Selecting among crystals that contain platinum by volume per atom

This section identifies which of 14 crystals that contain platinum reaches a volume per atom of 17.81 Å³ to within 0.30 Å³. Each candidate is calculated in turn with PBE in VASP 6.6.1. The mean atomic mass, known beforehand for all candidates, is given in the table below.

| candidate | structure | mean atomic mass (u) |
|---|---|---|
| Fe4Pt | R-3m | 83.69 |
| Al2GaPtRu2 | Cmmm | 86.82 |
| LaCo9Pt2 | P4/mbm | 88.29 |
| Sr2VPtO6 | P4/mmm | 51.73 |
| Ag3Pt | P2/m | 129.67 |
| GdZn2AgPt2 | Imm2 | 131.01 |
| NiPtIr2Si4 | Pm | 93.82 |
| FePtB | Fmmm | 87.25 |
| CdPt5P | P4/mmm | 159.83 |
| In2Pt10TeC | Pmmm | 165.72 |
| CoPtB2 | P2_1/m | 68.91 |
| AlAuPt10AsP | Pmm2 | 162.90 |
| Ag4Pt3Ir | P-6m2 | 151.12 |
| LaPtSb | P-6m2 | 151.92 |

Earlier results for crystals that contain platinum show that those with a higher mean atomic mass mostly have a larger volume per atom. This guides the choice of candidates. Sr2VPtO6 is calculated first and gives a volume per atom of 12.46 Å³. The value is too low. We therefore turn to NiPtIr2Si4, whose mean atomic mass is higher at 93.82 u, and obtain 14.30 Å³. Since the result falls short of the target, the next candidate has a higher mean atomic mass. This is Ag3Pt (129.67 u), which gives 17.21 Å³. Drawing a straight line through the last two points gives a mean atomic mass of about 137.06 u for the target. GdZn2AgPt2, with 131.01 u, is the nearest of those left and gives 17.63 Å³. The search is thus complete after four runs, with this crystal as the result.